Screening crystals of space group R3m for a specified mean nearest-neighbour distance

Find, among 8 crystals of space group R3m, one with a mean nearest-neighbour distance of 2.56 Å within 0.03 Å. Each candidate is calculated in turn with PET-MAD-S 1.6 in UPET. Known beforehand is the mean atomic mass of every candidate:

\begin{tabular}{lr}
\hline
candidate & mean atomic mass (u) \\
\hline
ZrTaNb2N4 & 64.3 \\
Ge2SnPb5C2 & 132.4 \\
CdS & 72.2 \\
GaB4P2N3 & 21.7 \\
ZnSiAsP & 49.8 \\
B2SbN & 39.3 \\
SnPb3Te2Se2 & 144.2 \\
VGe2B & 51.8 \\
\hline
\end{tabular}

Guide: in earlier results for crystals of space group R3m, the mean nearest-neighbour distance is mostly larger where the mean atomic mass is higher.

Calculating ZrTaNb2N4 first yields a mean nearest-neighbour distance of 2.20 Å.

This is too low, so a crystal with a higher mean atomic mass comes next: CdS, with a mean atomic mass of 72.2 u. It gives 2.54 Å.

Its value matches 2.56 Å within the tolerance, so this is the crystal looked for.